### Tuning the electron affinity of HfS2 (single layer) by share of S replaced by Se

This page records a search for the share of S replaced by Se that brings the electron affinity of HfS2 (single layer) to 5.564 eV (tolerance 0.004 eV), using PBEsol as implemented in Quantum ESPRESSO 7.5. The available settings are limited to 0, 16.7, 83.3 and 100 %.

A first calculation at 0 % gives a value of 5.898 eV. With the first run at the outermost setting and its value too high, only settings on the opposite side are left to consider. The next run, at 16.7 %, gives 5.818 eV. A linear estimate from the last two results places the target near 70 %, so the next run is made at 83.3 %, yielding 5.577 eV. Moving in the same direction, the search continues at 100 %, as the previous step fell short. The result is 5.556 eV. The target of 5.564 eV lies between the results for 83.3 % and 100 %, which are neighbouring settings, but neither result falls within the tolerance. The closer of the two is 100 %, with 5.556 eV. Linear interpolation between the two results places the target at about 94 %.